### Search over biaxial strain in the (0001) plane for a target minimum direct gap in Al2SbAs (P3m1)

We asked at which biaxial strain in the (0001) plane the minimum direct gap of Al2SbAs (P3m1) reaches 1.451 eV, to within 0.010 eV, and answered this with B3PW91 calculations in PySCF. We did not relax the structures again. They had already been relaxed with PBEsol. Runs could be performed only at -3, -2, -1 and 0 %.

The first run, at 0 %, gives 1.357 eV.

Because the first run was made at an extreme setting and its value came out too low, the search can move in one direction only. With -1 %, the result is 1.431 eV.

This moved toward the target but fell short of it. Going further, to -2 %, gives 1.488 eV.

The search ends without a setting that satisfies the tolerance. Although the target of 1.451 eV falls between the results at -2 % and -1 %, both miss it by more than the tolerance. The nearer result is that of -1 %, at 1.431 eV, and interpolating linearly gives about -1.4 %.